We search 11 films with (010) faces for one with an ionisation energy of 4.116 eV, within 0.090 eV, and calculate the ionisation energy with PBEsol in Quantum ESPRESSO 7.5 for one candidate at a time. Earlier calculations provide the band gap of each candidate, listed below.

```json
[
  {"candidate": "Si4GeSn(010)", "crystal structure": "Imm2", "film": "8.0 Å, H-capped", "band gap (eV)": 0.774},
  {"candidate": "Mg3Zn2O5(010)", "crystal structure": "Immm", "film": "8.5 Å", "band gap (eV)": 2.502},
  {"candidate": "Sc2GaN3(010)", "crystal structure": "Immm", "film": "8.9 Å", "band gap (eV)": 0.873},
  {"candidate": "Cu2SiSeS2(010)", "crystal structure": "Imm2", "film": "16.5 Å", "band gap (eV)": 0.343},
  {"candidate": "AlGaInN3(010)", "crystal structure": "Cm", "film": "9.7 Å", "band gap (eV)": 1.189},
  {"candidate": "Pb5SeS4(010)", "crystal structure": "Immm", "film": "5.9 Å", "band gap (eV)": 1.373},
  {"candidate": "TiO2(010)", "crystal structure": "P2_1/c", "film": "4.9 Å", "band gap (eV)": 2.874},
  {"candidate": "SiGeN2O(010)", "crystal structure": "Cm", "film": "4.5 Å", "band gap (eV)": 0.789},
  {"candidate": "Li2TiO3(010)", "crystal structure": "Immm", "film": "7.9 Å", "band gap (eV)": 3.159},
  {"candidate": "Li2AgCl3(010)", "crystal structure": "Immm", "film": "7.9 Å", "band gap (eV)": 2.979},
  {"candidate": "ZnCl2(010)", "crystal structure": "Pna2_1", "film": "11.7 Å", "band gap (eV)": 3.595}
]
```

For films with (010) faces, earlier results show that the ionisation energy mostly rises with the band gap, with a larger band gap giving a higher ionisation energy. This steers the search.

Our first calculation, for Li2TiO3(010), yields an ionisation energy of 6.062 eV. Too high. We therefore turn to Sc2GaN3(010), whose band gap is smaller at 0.873 eV, and obtain 4.093 eV. With this result the crystal matches 4.116 eV, and the search stops after two runs.